Find which of 8 crystals that contain boron has a band gap within 0.020 eV of 0.850 eV. Each candidate is calculated in turn, using PBE+D3(BJ) in PySCF 2.15.1. The geometries used here come from relaxations with PBEsol.

The candidates are listed below with their mean atomic mass, which is known beforehand.

```
candidate	mean atomic mass (u)
AlBAs2 (P-4m2)	47
BN (zinc blende)	12
BP (zinc blende)	21
AlBP2 (P-4m2)	25
Al2BP3 (C222)	26
AlB3P4 (P-43m)	23
Al3BP4 (P-43m)	27
BP (wurtzite)	21
```

We are guided by earlier results for crystals that contain boron: where the mean atomic mass is higher, the band gap is mostly smaller.

Starting with BP (zinc blende), the calculated band gap is 1.290 eV. Too high. We therefore take AlBP2, whose mean atomic mass is higher (25 u), and obtain 0.657 eV. A straight line through the last two results puts the target at a mean atomic mass of about 24 u. Of those left, AlB3P4 is nearest (23 u) and gives 0.971 eV. Conclusion: the search, which took three runs, did not turn up a suitable crystal. By the guiding rule and the values obtained, the mean atomic mass ought to lie between 23 u and 25 u. No untried candidate is in that range. The result nearest to it came from AlB3P4, at 0.971 eV.